Calculations with r2SCAN in VASP were used to find the pressure that brings the lattice parameter c of Ru (hcp) to 4.252 Å within 0.002 Å. The computed settings are restricted to 0, 3, 6 and 9 GPa.

The initial calculation at 0 GPa yields 4.264 Å.

The value obtained so far is too high, and pressure usually shortens the lattice parameters. The search therefore moved to 3 GPa, where the result is 4.253 Å.

The result agrees with the target of 4.252 Å within the tolerance, so no further runs were made.